At what shear strain between [100] and [010] is the minimum direct gap of Zr3HfO8 (Pmm2) equal to 4.735 eV, within 0.010 eV? r2SCAN calculations in VASP give the answer. The search is limited to 0, +1.5, +3 and +4.5 %, as runs at other settings are not possible.

A run at 0 % yields 4.783 eV. Starting at the extreme setting left a value that is too high. Every remaining setting lies on one side. The next run uses +1.5 % and gives 4.728 eV. At +1.5 % the result is 4.728 eV, which meets the target of 4.735 eV after two runs.